Calculations with LDA in GPAW are used to find the pressure at which ZnAu (CsCl type) has a Fermi velocity of 15.441 ×10⁵ m/s, to within 0.009 ×10⁵ m/s. At settings other than 0, 5, 10 and 15 GPa, no runs could be done.

The first run, at 15 GPa, gives 15.558 ×10⁵ m/s. With the first run at the limit of the range and its value too high, only the settings on the far side were left to try. 5 GPa came next and gave 15.435 ×10⁵ m/s. This is within the tolerance, so the search ended after two runs.